This search determines the shear strain between [11-20] and [1-100] that brings the mean nearest-neighbour distance of TaC (WC type) to 2.266 Å, within 0.001 Å. Calculations use r2SCAN and are performed in VASP 6.6.1. Runs are available only at the following settings: 0, +1.12, +2.25 and +3.38 %.

The initial calculation at 0 % yields 2.270 Å. First run: boundary setting, value too high. Consequently only one direction is open. The next run, with +2.25 %, returns 2.263 Å. Assuming a linear dependence between the last two runs gives +1.3 %. The closest setting available, +1.12 %, yields 2.267 Å. The result agrees with the target of 2.266 Å within the tolerance. The search is complete after three runs.